### Searching among crystals that contain titanium for a wanted formation energy

Using PET-OMat-S in UPET, we calculate the formation energy of one candidate at a time, looking among 13 crystals that contain titanium for one that gives −0.77 eV/atom within 0.04 eV/atom.

The following table collects the mean nearest-neighbour distance of each candidate from earlier calculations.

```
candidate   structure  mean nearest-neighbour distance (Å)
TiAl             R-3m                               2.8613
TiTa3C4         Pm-3m                               2.2247
TiTa            P-3m1                               2.8911
TiTa5C3N3        Imm2                               2.0993
TiV2Cr2N5        C2/m                               2.0080
TiAl2        I4_1/amd                               2.7370
Ti8CN3           Cmmm                               2.0841
Ti2NbCo4Ag       P2/m                               2.4891
Zr2Ti3           R-3m                               2.8166
Ti3Nb3SnSb         R3                               2.7074
Y2ZrHf2Ti3       Fmm2                               2.9901
Ti2MnFe        P4/mmm                               2.5698
TiPdSi2        P2_1/m                               2.4359
```

Earlier results for crystals that contain titanium show that those with a larger mean nearest-neighbour distance mostly have a higher formation energy. We can use this to guide our choice. We start with Ti8CN3. The calculation gives −1.20 eV/atom. Too low. The next candidate should have a larger mean nearest-neighbour distance, so we take TiPdSi2, at 2.4359 Å, and get −0.49 eV/atom. A linear estimate from the last two results suggests a mean nearest-neighbour distance of about 2.2972 Å. Among the crystals still left, TiTa3C4 is nearest, at 2.2247 Å. Its result is −0.75 eV/atom. We are now close enough to the target of −0.77 eV/atom, and this crystal is the one we wanted.